Find the pressure for which the lattice parameter c of Y (hcp) equals 5.6147 Å, within 0.0080 Å. The calculations use SCAN and run in GPAW. The allowed settings are 0, 1, 2 and 4 GPa. We cannot run a calculation at any other setting.

First, a run at 1 GPa. This gives 5.6515 Å. We have a value that is too high. It is known that pressure usually shortens the lattice parameters. This points to 4 GPa as the next setting. That run gives 5.5326 Å.

Draw a straight line through the last two results. It meets the target near 1.9 GPa. We run at 2 GPa, the closest setting. The result is 5.6091 Å. Done. The setting 2 GPa gives 5.6091 Å, which meets the target of 5.6147 Å.